Screening films that contain tellurium by electron affinity

The task: among 10 films that contain tellurium, find one with an electron affinity of 4.1 eV, within 0.1 eV. Each candidate is calculated in turn with HSE06 in the unnamed code. Before these calculations, the crystal structures had been relaxed with another method, r2SCAN. Below is the band gap of each candidate, taken from earlier calculations.

```
candidate           crystal structure   film  band gap (eV)
Hg3TeS2(11-20)                   P3m1  8.8 Å            1.4
ZnHg2Te3(010)                    Imm2  6.7 Å            1.7
MgZn2Cd2Te5(11-20)                R3m  8.9 Å            2.6
Cu2SiTe3(100)                    Imm2  4.2 Å            1.5
ZnHg2TeS2(100)                   Imm2  4.3 Å            2.5
Zn5Te4Se(11-20)                   R3m  8.5 Å            2.7
Cu2SnTe3(100)                    Imm2  4.3 Å            1.0
Cu2GeTeS2(100)                   Imm2  3.9 Å            1.4
La2SbTe3(100)                  P4/nmm  8.8 Å            0.6
BaMo3Te3(0001)                 P6_3/m  4.6 Å            1.6
```

Earlier results for films that contain tellurium show a trend. Those with a larger band gap mostly have a smaller electron affinity. This guides the choice. For ZnHg2Te3(010), the first candidate, the calculation gives 3.7 eV. That is too low. So a crystal with a smaller band gap comes next: Cu2SnTe3(100), whose band gap is 1.0 eV. It gives 4.1 eV. The result matches 4.1 eV within the tolerance. The search among the crystals stops here.